Finding a target density of states near the Fermi level among crystals of space group P3m1 that contain ruthenium

We search among 12 crystals of space group P3m1 that contain ruthenium for one with a density of states near the Fermi level of 1.04 states/eV per atom within 0.03 states/eV per atom, computing one candidate after the other with r2SCAN in the unnamed code. The mean atomic mass is known beforehand for every candidate, as the table shows.

```
candidate  mean atomic mass (u)
NiRhRu2                      91
Ti2AlRu                      56
Ni2Ir3Ru                    133
CuAgIrRu                    116
Al6CoNiRu                    42
AgRhRu2                     103
Al3NiIrRu                    72
NiCuRu2                      81
ZrHfRuN3                     69
TaRuCN                       77
HfRuN                        98
NbRuMo                       97
```

Earlier results on crystals of space group P3m1 that contain ruthenium guide the search. In that group, crystals whose mean atomic mass is higher mostly have a higher density of states near the Fermi level.

The search begins with NiRhRu2 and obtains 1.12 states/eV per atom. Too high, so we turn to a lower mean atomic mass and pick NiCuRu2 (81 u). The result is 1.03 states/eV per atom. This meets the target 1.04 states/eV per atom, so this crystal is the one we look for. The search ends after two runs.